Rb2SrPbBr6 (P2_1/c): setting the volume per atom by means of the strain along [100] under uniaxial stress

To determine the strain along [100] under uniaxial stress at which Rb2SrPbBr6 (P2_1/c) attains a volume per atom of 39.46 Å³, within 0.04 Å³, a series of PBE calculations was carried out in VASP. Calculations are available only at -3.6, -2.4, -1.2 and 0 %, so the search is confined to these settings.

The search begins at 0 %, where the value is 39.96 Å³. It is known that stretching a crystal usually gives it more volume. As the result so far was too high, the search continued with -1.2 %, yielding 39.72 Å³. According to a linear estimate from the last two runs, the target lies near -2.5 %. At -2.4 %, the nearest setting available, the calculation yields 39.47 Å³. That result falls within the tolerance, which brought the search to an end.